What thickness of a film with (100) faces gives Ba3Al2Si2 (Immm) the mean nearest-neighbour distance we are after

You wanted to know what thickness of a film with (100) faces brings the mean nearest-neighbour distance of Ba3Al2Si2 (Immm) to 2.8017 Å, give or take 0.0050 Å. I ran PBEsol calculations in GPAW 26.7.0 to find out. I should mention that I'm limited to 4.3, 6.4, 8.5 and 10.6 Å, and runs at any other setting aren't possible.

The first run, at 6.4 Å, gave 2.8592 Å. That is above the target. To see which way the value moves, a second run was needed, and at 8.5 Å it gave 2.8608 Å. The result got worse rather than better, so I tried the opposite direction with a run at 4.3 Å, which gave 2.8042 Å. That falls within the tolerance, so no further runs were needed.